The question here is which pressure gives NbAlO4 (P2_1/c) a lattice parameter c of 4.8066 Å, within 0.0030 Å, and we settled it with PBEsol calculations in VASP. The available runs are restricted to 0, 3, 6 and 9 GPa, and intermediate settings were not computed.

The first run, at 3 GPa, gives 4.8005 Å.
So far the result is too low. Because pressure usually shortens the lattice parameters, the search continued with 0 GPa and obtained 4.8173 Å.
The search ends without a match. The settings 0 GPa and 3 GPa are neighbours, and the target of 4.8066 Å falls between their results, yet both miss the tolerance. The closest result, 4.8005 Å, comes from 3 GPa. Interpolating linearly between the two suggests about 1.9 GPa.